The biaxial strain in the (100) plane at which the density of Ga2O3 (C2/m) reaches 5.80 g/cm³, within 0.01 g/cm³, was determined by calculations with PET-OMAD-S in UPET 0.3.1. The settings at which runs are possible are limited to -2, -1, 0, +1 and +2 %.

The first run, at 0 %, gave 5.89 g/cm³.

So far the value is too high. The next setting, +1 %, was picked on the side indicated by the fact that stretching a crystal usually lowers its density, and it gave 5.84 g/cm³.

By a linear estimate through the last two runs, about +1.8 % would be needed. At +2 %, the nearest setting available, 5.80 g/cm³ was obtained.

The tolerance is met by this value, so the search was concluded.